The question was at which biaxial strain in the (110) plane the mean nearest-neighbour distance of GaNi (CsCl type) would come to 2.47 Å, with a tolerance of 0.01 Å. Calculations with PBEsol in VASP were used to answer it. The available settings were -3, -2, -1 and 0 %, and no runs were made at other values.

We started at 0 %, which gave 2.49 Å.

The value at that point was too high. Since stretching a crystal usually moves its atoms apart, the next run used -2 %, which gave 2.44 Å.

Drawing a straight line through the last two results gave about -0.8 % for the target. The run at -1 %, the nearest possible setting, gave 2.46 Å.

This was within the tolerance, and the search ended there.